This part of the data set asks at which strain along [100] under uniaxial stress the uniaxial stress of Fe3Ni4Pt (Pmmm) reaches -1.2 GPa, within 0.2 GPa. The answer comes from calculations with PET-OMat-S in UPET. The settings covered by the runs are -1, -0.5, +0.5 and +1 %. No other settings can be checked with this data.

A first run is made at +1 %. It gives 2.2 GPa. We know that more stretching needs more tensile stress. With the value so far too high, the next run is placed at -0.5 %. It gives -1.3 GPa.

That lies close enough to the target of -1.2 GPa, so no further runs are needed. If one interpolates between the runs, a value of exactly -1.2 GPa corresponds to about -0.457 %.